## Search among crystals of two elements for a target bulk modulus

Using rVV10 in Quantum ESPRESSO, we searched among 14 crystals of two elements for one whose bulk modulus is 47.1 GPa, allowing a deviation of 5.0 GPa, and calculated the candidates one by one.

The table below lists the mean nearest-neighbour distance of the candidates, taken from calculations carried out earlier.

\begin{tabular}{lrr}
\hline
candidate & structure & mean nearest-neighbour distance (Å) \\
\hline
BN & P6\_3/mmc & 1.4544 \\
BP & zinc blende & 1.9802 \\
BP & P6\_3/mmc & 1.8617 \\
MoS2 & P6\_3/mmc & 2.4355 \\
LaIn & CsCl type & 3.4361 \\
ZrAs & rock salt & 2.7578 \\
Li3Sb & Fm-3m & 2.8466 \\
AlPt & CsCl type & 2.6978 \\
MgS & zinc blende & 2.4622 \\
MoSe2 & P6\_3/mmc & 2.5681 \\
MoTe2 & P6\_3/mmc & 2.7747 \\
CdO & rock salt & 2.3947 \\
Li3Bi & Fm-3m & 2.9187 \\
BN & R3m & 1.4557 \\
\hline
\end{tabular}

Within crystals of two elements, earlier results show the mean nearest-neighbour distance and the bulk modulus moving in opposite directions for the most part, with a larger mean nearest-neighbour distance mostly meaning a lower bulk modulus, and this informed the order of the search.

1. For CdO, the first candidate, the bulk modulus turned out to be 129.9 GPa.
2. That was higher than wanted, so the search continued with LaIn, which has a larger mean nearest-neighbour distance at 3.4361 Å. Its result was 50.7 GPa.

The calculation for LaIn gave 50.7 GPa, which satisfies the target of 47.1 GPa. In total the search took two runs.